### Required biaxial strain in the (0001) plane for a target minimum direct gap in Al2O3 (R-3c)

We need the biaxial strain in the (0001) plane that brings the minimum direct gap of Al2O3 (R-3c) to 6.23 eV, within 0.05 eV. Runs are made with LDA in ABINIT. Structures were not relaxed in these runs. They had been relaxed earlier with PBE. Results can be obtained only for -2, -1, 0, +1 and +2 %.

We begin at 0 % and get 5.85 eV. The result falls short. A second setting is needed to see the slope. At -2 % we get 6.21 eV. That meets the target of 6.23 eV within the tolerance. No further runs are needed.